To find the share of Al replaced by Ga at which Al4SbAs3 (Pmm2) has a maximum zone-centre vibration frequency of 365.2 cm⁻¹ within 1.0 cm⁻¹, runs at several settings are calculated with PET-MAD-S 1.6 in UPET 0.3.1. Calculations are available only at 0, 25, 50 and 75 %.

The search begins at 0 %, which gives 371.8 cm⁻¹. The search began at the end of the range of settings, where the result came out too high. This leaves settings on one side only. With 50 % the calculation gives 360.7 cm⁻¹.

A linear estimate from the two latest runs gives about 30 %. Running at 25 %, the closest available setting, yields 365.2 cm⁻¹. That is close enough to the target of 365.2 cm⁻¹, and the search stops here.